Problem: at which biaxial strain in the (100) plane does the minimum direct gap of BPO4 (I-4) reach 7.4 eV, within 0.1 eV? I answer this with optB88-vdW calculations in CP2K 2026.2. Only the following settings can be computed: -1.5, 0, +1.5 and +3 %.

I start at -1.5 %, which gives 7.8 eV. Starting from the extreme setting gave a value that is too high, so I move inward to 0 %. The result is 7.7 eV. That moved toward the target but fell short. I continue to +1.5 % and get 7.4 eV. With this I have met the target of 7.4 eV after three runs.